**Screening crystals that contain silicon by band gap**

The target is a band gap of 3.787 eV, with a tolerance of 0.300 eV. We compute candidates from 15 crystals that contain silicon one after the other, using G0W0@PBE in VASP 6.6.1. The crystal structures stem from an earlier relaxation with PBE. The candidates and their known mean atomic mass are:

\begin{tabular}{lrr}
\hline
candidate & structure & mean atomic mass (u) \\
\hline
SiGeO4 & P6\_3 & 27.5 \\
Si5Ge3 & Cmm2 & 44.8 \\
SiPbC2 & I-42d & 64.8 \\
ZrSiSn2O8 & C2/m & 40.4 \\
Si3Ge & P3m1 & 39.2 \\
ZnSiN2 & R-3m & 30.4 \\
SiGeN2O & Cm & 28.9 \\
Si5Ge3 & P-43m & 44.8 \\
ZrSiO4 & P-4m2 & 30.6 \\
VCoSi & half-Heusler & 46.0 \\
SiS2 & I-42d & 30.7 \\
SiGe & P6\_3mc & 50.4 \\
Si5Ge3 & P3m1 & 44.8 \\
HfSi2O6 & C2 & 36.7 \\
MgSiO3 & C2/m & 20.1 \\
\hline
\end{tabular}

Among crystals that contain silicon, a higher mean atomic mass has mostly gone together with a smaller band gap in earlier results, and the search makes use of this.

The search opens with Si5Ge3 (P-43m). Its band gap is 0.937 eV.

Since the result is too low, we go to a lower mean atomic mass: SiS2, at 30.7 u, gives 4.608 eV.

A straight line through the last two results puts the target at a mean atomic mass of about 33.9 u. Among the remaining candidates HfSi2O6 comes nearest (36.7 u), and it gives 7.335 eV.

The rule of thumb fails for HfSi2O6, so more than the mean atomic mass matters here. We go on with the search. To lower the result, we pick ZrSiSn2O8, whose mean atomic mass is higher at 40.4 u. The calculation gives 3.724 eV.

This crystal is the one the search looks for, and the search ends after four runs.